Which of 9 crystals that contain boron has a band gap of 2.82 eV, within 0.10 eV? Each candidate is calculated in turn. The calculations use LDA in GPAW. The geometries were not relaxed in these runs. They had been relaxed with r2SCAN+rVV10 before. Known values of the mean atomic mass for the candidates are these.

\begin{tabular}{lrr}
\hline
candidate & structure & mean atomic mass (u) \\
\hline
InBN2 & Pmm2 & 38.4 \\
GaBN2 & Pmm2 & 27.1 \\
AlB2N3 & C2/m & 15.1 \\
InB2N3 & P-6m2 & 29.7 \\
AlB2N3 & Cmcm & 15.1 \\
AlBN2 & Pmm2 & 16.5 \\
In3B3P2N4 & P3m1 & 41.2 \\
InB2Sb3 & Fmm2 & 83.6 \\
GaBN2 & Aem2 & 27.1 \\
\hline
\end{tabular}

Earlier results for crystals that contain boron show a trend. Those with a higher mean atomic mass mostly have a smaller band gap. This guides the choice. The rule applies only to crystals that contain boron.

The search starts with InB2N3. The result is 0.00 eV.

The result is too low. Next comes AlB2N3 (C2/m), with a lower mean atomic mass of 15.1 u. Its value is 2.87 eV.

The match is found. The search ends here, after two runs.